I am searching for the biaxial strain in the (100) plane that brings the density of Pb8TeSe7 (C2/m) to 8.162 g/cm³, within 0.020 g/cm³. Each run is an r2SCAN calculation in VASP. For this, I am restricted to runs at -2, -1, 0, +1 and +2 %.

Starting at +2 %, I get 7.904 g/cm³. So far the result is too low. I know that stretching a crystal usually lowers its density, so the next setting to try was +1 %. It gave 7.976 g/cm³.

The last two runs, joined by a straight line, point to about -1.6 %. The closest I can take is -2 %, which gives 8.214 g/cm³. Drawing a straight line through the last two points puts the target near -1.3 %. At -1 %, the nearest available, the result is 8.131 g/cm³. I found no setting that works. Between the adjacent settings -2 % and -1 % the result passes through 8.162 g/cm³, but neither run is within tolerance. The nearer one is -1 % at 8.131 g/cm³. Drawing a straight line between the two results, I would expect the target at roughly -1.4 %.